For ZnIn2Se4 (I-4), we ask which biaxial strain in the (001) plane gives an in-plane stress of -0.5 GPa, with a tolerance of 0.1 GPa, and answer it with PET-OMAD-S runs in UPET 0.3.1. Runs can be performed at -2, -1, +1 and +2 %, but not at any intermediate setting.

Our first run is at +2 % and gives 0.9 GPa. Given that more stretching needs more tensile stress, we step from a result that is too high to +1 %. There we find 0.5 GPa. The trend is right but the step was too short, so we run at -1 % and get -0.5 GPa. That result meets the target of -0.5 GPa within the tolerance, and we stop after three runs.

The runs are gathered in the table that follows, in the order they were performed.

```
strain (%)	in-plane stress (GPa)
2	0.9
1	0.5
-1	-0.5
```